The question is which of 14 crystals of space group P-3m1 that contain sulfur has a band gap of 0.28 eV, within 0.03 eV. The band gap is calculated with rev-vdW-DF2 in CP2K 2026.2, one candidate at a time. Based on earlier calculations, the candidates have the following volume per atom:

| candidate | volume per atom (Å³) |
|---|---|
| ZrW2S6 | 18.97 |
| HfSn3S8 | 23.05 |
| ZrSn2S6 | 22.94 |
| Pt2SnS6 | 19.84 |
| WSnS4 | 20.27 |
| Ti2PtSe2S4 | 20.11 |
| TiSeS | 20.48 |
| Hf2Se3S | 24.50 |
| Hf2PtSe2S4 | 21.92 |
| Hf3TiS8 | 20.77 |
| PtSn2Se2S4 | 22.54 |
| ReWS4 | 17.86 |
| HfSeS | 23.58 |
| CdPb2SeS2 | 25.88 |

Earlier results for crystals of space group P-3m1 that contain sulfur show that those with a larger volume per atom mostly have a larger band gap, which helps guide the choice. Starting with TiSeS, the result is 0.00 eV. Too low. Moving to a larger volume per atom, the next candidate is PtSn2Se2S4 at 22.54 Å³, giving 0.22 eV. A straight line through the last two results puts the target at a volume per atom of about 23.10 Å³. Of those left, HfSn3S8 comes nearest (23.05 Å³), and it gives 0.31 eV. It falls within the tolerance, so the crystal has been found.